For Si5Ge2 (Cm), the pressure is varied until the calculated volume per atom equals 20.408 Å³ within 0.030 Å³. All runs use PBEsol in GPAW. Calculations are available only at the settings 0, 1, 2 and 3 GPa.

A first calculation at 3 GPa gives a value of 20.203 Å³. The value so far is too low. Since pressure lowers the volume per atom, the next run used 1 GPa, which gave 20.630 Å³. The last two results, joined by a straight line, point to about 2.0 GPa. Since the nearest available setting is 2 GPa, the next run is made there. It gives 20.410 Å³. This meets the target of 20.408 Å³ within the tolerance, and the search concludes after three runs.

The complete sequence of runs is shown in the table that follows, from first to last.

| pressure (GPa) | volume per atom (Å³) |
|---|---|
| 3 | 20.203 |
| 1 | 20.630 |
| 2 | 20.410 |